Target: an energy above the undeformed crystal of 8 meV/atom for Al2O3 (corundum), within 1 meV/atom. To get there, the biaxial strain in the plane normal to [001] is changed and each run is calculated in the unnamed plane-wave code with LDA. The available settings are -3, -2.25, -1.5 and -0.75 %, and no others can be run.

Beginning with -0.75 %, the value comes out at 2 meV/atom. So far the value is too low. Known from physics: the energy rises as the crystal is deformed further. Next run uses -1.5 % and gives 7 meV/atom. That is within the tolerance of the target, so the search stops here.